Search for the biaxial strain in the (0001) plane that gives HfW3C2 (P6_3/mmc) the wanted strain normal to the plane

Here the question is at what biaxial strain in the (0001) plane the strain normal to the plane of HfW3C2 (P6_3/mmc) comes to −0.85 % within 0.20 %, and it is answered by PBEsol calculations run in Quantum ESPRESSO. Runs are restricted to -2, -1, +1 and +2 %.

At −1 %, the initial value is 0.97 %. So far the result is too high, and a crystal that is stretched in a plane usually gets thinner across it. The search therefore moves to +1 %, where the value is −0.93 %. That is close enough to −0.85 %, and the search concludes after two runs. Exactly −0.85 % would correspond to about +0.92 %, as interpolation between the runs shows.